Using PW91 in SIESTA 5.4.2, we search for the biaxial strain in the (001) plane that gives Zn4SiGeSn2N8 (P1) a band gap of 1.44 eV, within 0.01 eV. All structures used here had first been relaxed with PBE. At settings other than -3, -2, -1 and 0 %, no runs could be done.

Starting at 0 % gives a value of 1.30 eV.

With the first run at the limit of the range and its value too low, only the settings on the far side were left to try. -2 % came next and gave 1.44 eV. This meets the target within the tolerance, which ended the search.